At what biaxial strain in the (110) plane does the volume per atom of SrTaO3 (cubic perovskite) reach 13.47 Å³, within 0.03 Å³? We answer this with HSE06 calculations in the unnamed code. Keep the available settings in mind. They are 0, +1.5, +3 and +4.5 %, and nothing in between.

At 0 %, the first run gives 13.03 Å³.

The last value was too low. Since stretching a crystal usually gives it more volume, the right move is toward +3 %. The result there is 13.47 Å³.

The search ends here, after two runs, since this result meets the target within the tolerance.